PbSe (rock salt): the biaxial strain in the (111) plane that gives a chosen in-plane stress

At which biaxial strain in the (111) plane does the in-plane stress of PbSe (rock salt) reach 0.73 GPa, within 0.10 GPa? Calculations with PBE in GPAW 26.7.0 answer this. Calculations can be done at -2, -1, +1 and +2 % and at no other setting.

The search begins at -1 %, with a result of -0.72 GPa. It is known that more stretching needs more tensile stress. With the current value too low, the search continues at +2 %, which yields 1.33 GPa.

The last two runs, joined by a straight line, point to about +1.1 %. At +1 %, the nearest setting available, the result is 0.68 GPa. The result lies close enough to 0.73 GPa, so the search stops after three runs.